The question here is at which shear strain between [010] and [100] the mean nearest-neighbour distance of MnPS3 (C2/m) reaches 2.1465 Å, within 0.0004 Å. It is answered with rev-vdW-DF2 calculations in VASP 6.6.1. Calculations for this entry are available only at 0, +1.8, +3.6 and +5.4 %.

A first calculation at 0 % returns 2.1493 Å. Too high at the extreme setting, so the next run moves inward. At +1.8 % the result is 2.1466 Å. The value is close enough to the target of 2.1465 Å, which ends the search after two runs.